## Which of the crystals that contain selenium had the wanted band gap

Which of 12 crystals that contain selenium had a band gap of 0.39 eV, within 0.03 eV? The band gap was calculated for one candidate at a time with PBEsol+D3 in GPAW 26.7.0. The atomic positions and cells came from an earlier relaxation with PBE+D3(BJ). The known mean atomic mass of the candidates is shown in the following table.

| candidate | mean atomic mass (u) |
|---|---|
| Se3S5 (Cm) | 50 |
| Sn2Se3S (Pm) | 84 |
| Sb2Te2Se (R-3m) | 116 |
| In2SeS (Cm) | 85 |
| SnSeS (C2/m) | 77 |
| Sb4Se3S3 (Pmc2_1) | 82 |
| GaInSe2 (P-6m2) | 86 |
| Bi4Sb4Te5Se7 (P2/m) | 126 |
| Ga2In2TeSe3 (P3m1) | 92 |
| Ga3SeS2 (C2/m) | 59 |
| Sb8Se5S7 (Pm) | 80 |
| BiSbSe3 (R-3m) | 114 |

Previous calculations on crystals that contain selenium had shown a tendency for the band gap to be smaller when the mean atomic mass was higher. That tendency guided which candidate came next. The calculation for Ga3SeS2, the first candidate, gave 1.12 eV. Since the value was above the target, Ga2In2TeSe3 was tried next, with a higher mean atomic mass of 92 u. The result was 0.00 eV. Too low, and the search moved to a lower mean atomic mass, choosing SnSeS (77 u), which gave 0.63 eV. The value was too high, pointing to a higher mean atomic mass. The next candidate, GaInSe2 with 86 u, gave 0.40 eV. With that result, the search had found its crystal after four runs.